To find the pressure for which the lattice parameter a of Al (fcc) is 4.009 Å (within 0.004 Å), I ran a series of PBE calculations in Quantum ESPRESSO 7.5. Only 0, 1.5, 3, 4.5 and 6 GPa can be used as settings.

Starting at 4.5 GPa, I obtain 3.968 Å.

I found the value to be too low. As pressure usually shortens the lattice parameters, the next setting to try was 1.5 GPa, and it gave 4.011 Å.

That is close enough to the target of 4.009 Å, and no further runs were needed.